**The effective electron mass of crystals of four elements: a search for a given value**

Calculations with PBE in Quantum ESPRESSO 7.5 are performed on one candidate at a time to find which of 15 crystals of four elements has an effective electron mass of 0.81 mₑ, within 0.03 mₑ.

The following table lists the candidates together with their band gap, taken from earlier calculations.

| candidate | band gap (eV) |
|---|---|
| Sc2AlInN4 (Pmmm) | 0.9 |
| Al2GaIn4P7 (R3m) | 0.7 |
| ZrHfTi2O8 (P2) | 2.8 |
| LiScBi2O7 (C2) | 0.8 |
| Ba3Ti2SnO9 (Amm2) | 2.4 |
| CsRbAu2Se2 (Amm2) | 1.7 |
| TaInGe2O6 (P4/mmm) | 0.8 |
| CdPbSeS (R3m) | 0.7 |
| Mg8Te3Se4S (P3m1) | 1.5 |
| Y2Sc4InN7 (R3m) | 0.4 |
| La2Te2BrCl (Pmc2_1) | 0.8 |
| LiYSO (P3m1) | 2.2 |
| LaIn2BO6 (R32) | 0.6 |
| YScIn2N4 (P1) | 0.7 |
| TaPb2BiO6 (R-3) | 2.0 |

For crystals of four elements, it is known from earlier results that the effective electron mass is mostly larger where the band gap is larger. This relation served as a guide in the search.

Calculation of CdPbSeS as the first candidate yields 0.22 mₑ.

The value is too low, and Mg8Te3Se4S, having a larger band gap of 1.5 eV, is therefore examined. It gives 0.21 mₑ.

The rule of thumb is not borne out by Mg8Te3Se4S, whose result lies further from the target. Factors other than the band gap are evidently involved, and further candidates are calculated. To raise the result, a crystal with a larger band gap is selected: LiYSO (2.2 eV). Its calculation yields 0.82 mₑ.

The target of 0.81 mₑ is reached within the tolerance, and the search was completed after three runs with this crystal.